### Search among crystals that contain manganese for a wanted Young's modulus

We searched 9 crystals that contain manganese for one with a Young's modulus of 235 GPa, within 9 GPa, calculating the Young's modulus of each candidate in turn with MACE-MPA-0 in MACE.

The table below gives the volume per atom for each candidate, taken from calculations made earlier.

| candidate | structure | volume per atom (Å³) |
|---|---|---|
| MnCo5NiPt | Immm | 11.874 |
| NdMn6SiGe5 | P-6m2 | 14.774 |
| Sr2TiMnO6 | P4/mmm | 11.911 |
| MnGeO4 | Cmmm | 9.658 |
| Mn2CoNiSb2 | R3m | 17.044 |
| Mn3CdSe4 | P3m1 | 27.512 |
| MnCuHg2 | P4/mmm | 17.660 |
| Mn2CdReGe2 | Cccm | 17.367 |
| MnAsS | Pnma | 20.801 |

Earlier results for crystals that contain manganese showed that those with a larger volume per atom mostly had a lower Young's modulus, and this guided the choice of candidates.

We started with Mn3CdSe4, which gave 36 GPa. That was too low, so a crystal with a smaller volume per atom came next: NdMn6SiGe5, whose volume per atom was 14.774 Å³. It gave 191 GPa. The last two results, joined by a straight line, suggested a volume per atom of about 11.158 Å³. The next run was therefore for MnCo5NiPt, at 11.874 Å³, and gave 255 GPa. Drawing a straight line through the last two results gave a volume per atom of about 12.780 Å³ for the target. We chose Sr2TiMnO6, whose volume per atom of 11.911 Å³ was nearest among those left, and obtained 229 GPa. This was the crystal in question, found after four runs.